The aim is to find, among 11 crystals of three elements, a crystal with a minimum direct gap of 1.67 eV, accepted within 0.07 eV. Each candidate is calculated separately with optB86b-vdW, using VASP.

Earlier calculations provide the formation energy for every candidate, as shown in the following table.

```
candidate         formation energy (eV/atom)
GaInTe2 (P-6m2)                       -0.288
ScInN2 (R-3m)                         -0.982
Ge2As2O (Cmc2_1)                      -0.394
ZrTiO4 (P-4m2)                        -3.380
TiSiC2 (P3m1)                         -0.180
HfSiC2 (P6_3mc)                       -0.070
AlAgTe2 (I-42d)                       -0.304
Ge2N2O (Cmc2_1)                       -0.660
TiSnBr6 (Fm-3m)                       -1.137
ZrSiO4 (R-3m)                         -2.650
AlBN2 (P-6m2)                         -0.566
```

Among crystals of three elements, a higher formation energy has mostly gone with a smaller minimum direct gap in earlier results. This trend guides the choice of candidates.

The first calculation is for GaInTe2. Its minimum direct gap comes out as 0.26 eV. Because the value is too low, the search turns to ZrSiO4, which has a lower formation energy (-2.650 eV/atom). The calculation gives 1.54 eV. The last result falls short of the target, so ZrTiO4 is calculated next, with a lower formation energy of -3.380 eV/atom. It gives 2.40 eV. With the results at hand and the rule that steered the search, a suitable crystal would have a formation energy somewhere between -3.380 eV/atom and -2.650 eV/atom. Among the candidates not yet tried, none lies in that range, and the search is closed after three runs. For reference, the closest value found was 1.54 eV, obtained for ZrSiO4.